This section determines the pressure at which the minimum direct gap of GeO2 (rutile) equals 3.98 eV to within 0.03 eV, using HSE06 calculations in VASP. The crystal structures used here had previously been relaxed with PBEsol. Only the settings 0, 2.5, 5, 7.5 and 10 GPa are accessible to the calculations.

The first run, at 0 GPa, gives 3.54 eV. The search began at an extreme of the available settings. The value obtained there was too low, which leaves only settings on one side. Of these, 5 GPa is taken next and gives 3.82 eV.

From a linear estimate based on the last two runs, the target lies at about 7.9 GPa. The next run is therefore made at 7.5 GPa, the nearest available setting, and gives 3.96 eV. With this result inside the tolerance, the search ends.